Which of 11 crystals of four elements has a transverse speed of sound of 5.32 km/s, within 0.10 km/s? We calculated the transverse speed of sound one candidate at a time with r2SCAN+D3(BJ) in the unnamed plane-wave code.

The table below lists the volume per atom of each candidate, as known from earlier calculations.

```
candidate    structure  volume per atom (Å³)
Sc3Ga2InN6          R3                  13.3
YScAlN3           P3m1                  11.3
Al2Ga3InN6        C2/m                   9.5
Hg3Sb2S2Cl8       C2/m                  26.6
AlInCu2O4        P-3m1                  11.6
ZrHf2Te2S4        C2/m                  26.2
Mg2TiSiO6           R3                   9.4
NaScZn4N4         P2/m                  11.2
Ba2TaAlO6        Fm-3m                  12.6
YScGaN3           P3m1                  11.6
YSc2GaN4        I4/mmm                  11.7
```

In earlier results for crystals of four elements, the transverse speed of sound was mostly lower where the volume per atom was larger. The search uses this as a guide.

The first candidate is YSc2GaN4, whose transverse speed of sound comes out as 4.92 km/s.

As this falls short of the target, we moved to Al2Ga3InN6, a crystal with a smaller volume per atom (9.5 Å³), which gives 4.74 km/s.

Against the rule of thumb, Al2Ga3InN6 took the value further from the target, which shows that the volume per atom alone does not decide the outcome. The search went on. Since the result is too low, we chose Mg2TiSiO6, whose volume per atom is smaller at 9.4 Å³, and obtained 5.34 km/s.

That is close enough to the target, 5.32 km/s, and the search ends with this crystal after three runs.